The goal here is to find, among 9 films that contain manganese, a crystal with a maximum atomic spin moment of 3.26 μB, within 0.04 μB. Each candidate is calculated separately with WC in SIESTA 5.4.2. For the structure relaxation, PBE was used, which is not the method behind the values shown here.

The table below collects the density of states near the Fermi level of the candidates, taken from earlier calculations.

```
candidate,crystal structure,film,DOS within 0.2 eV of the Fermi level (states/eV per atom)
Mn2BiSb(11-20),P-6m2,6.3 Å,0.51
MnGeSn(100),P4/nmm,10.8 Å,0.64
Mn2Fe3B5(010),–,"7 Å, Mn at the surface",0.71
MnNiTe2(10-10),P-3m1,10.5 Å,0.56
MnAlNiPd(110),P4mm,8.3 Å,0.45
MnNi2Sn(110),Heusler,8.6 Å,0.64
VMnO4(100),Pmn2_1,7.2 Å,0.19
MnCoP(010),Pnma,6.9 Å,0.67
MnFe2CoNi2(001),P2/m,18.3 Å,0.69
```

In earlier results for films that contain manganese, the density of states near the Fermi level and the maximum atomic spin moment mostly move in opposite directions, so a higher density of states near the Fermi level points to a smaller maximum atomic spin moment. This guides the choice. First, we calculate Mn2BiSb(11-20). The result is 4.06 μB. That is too high. Moving to a higher density of states near the Fermi level, we take Mn2Fe3B5(010), whose density of states near the Fermi level is 0.71 states/eV per atom. Its result is 2.68 μB. That is too low. Moving to a lower density of states near the Fermi level, we take MnNiTe2(10-10), whose density of states near the Fermi level is 0.56 states/eV per atom. Its result is 4.09 μB. Too high. The next choice is MnFe2CoNi2(001), with a higher density of states near the Fermi level of 0.69 states/eV per atom, and it yields 3.25 μB. Since this is close enough to 3.26 μB, we have found the crystal and stop here after four runs.